Task: find which of 12 crystals that contain sulfur has a bulk modulus of 56.0 GPa within 2.0 GPa, calculating the bulk modulus with AM05 in SIESTA for one candidate at a time.

Earlier calculations give the volume per atom of each candidate:

| candidate | structure | volume per atom (Å³) |
|---|---|---|
| LiAl5S8 | F-43m | 18.012 |
| Y2PS | P4/mmm | 21.216 |
| Mg3HgSe2S2 | Cmm2 | 25.358 |
| Zn6Se5S | P3m1 | 22.008 |
| MgHgS2 | R3m | 24.521 |
| Ge3SeS2 | P-3m1 | 20.446 |
| ZrSF2 | P4/mmm | 21.241 |
| Ga2CdS4 | I-4 | 22.667 |
| Cd3SeS2 | Imm2 | 25.790 |
| NbCu3S4 | P-43m | 20.510 |
| Sn5Te4S | I4/mmm | 30.313 |
| HfSF2 | P4/mmm | 20.484 |

Earlier results for crystals that contain sulfur show that those with a larger volume per atom mostly have a lower bulk modulus. This guides the choice. First: LiAl5S8, giving 77.4 GPa. To come down, the search turns to a larger volume per atom: ZrSF2 (volume per atom 21.241 Å³) yields 88.6 GPa. Against the rule of thumb, ZrSF2 lands further from the target. Volume per atom alone does not decide, and the search goes on. To come down, the search turns to a larger volume per atom: Mg3HgSe2S2 (volume per atom 25.358 Å³) yields 52.0 GPa. A straight line through the last two results puts the target at a volume per atom of about 24.908 Å³. Nearest among those left is MgHgS2 (24.521 Å³), which gives 54.6 GPa. This matches 56.0 GPa within the tolerance, so this crystal is the one looked for.